Search for the strain along [100] under uniaxial stress that gives Zr2InCo2 (P4/mbm) a target uniaxial stress

Sought: the strain along [100] under uniaxial stress at which the uniaxial stress of Zr2InCo2 (P4/mbm) reaches -0.8 GPa, within 0.2 GPa. This is answered by calculations with SevenNet-l3i5 in SevenNet 0.13.0. The available settings are limited to -3, -1.5, +1.5 and +3 %.

At +1.5 %, the first result is 0.9 GPa. So far the result is too high. It is known that more stretching needs more tensile stress. The next setting was therefore -1.5 %, which gave -0.9 GPa. This result lies within the tolerance, so no further runs are needed. Total: two runs.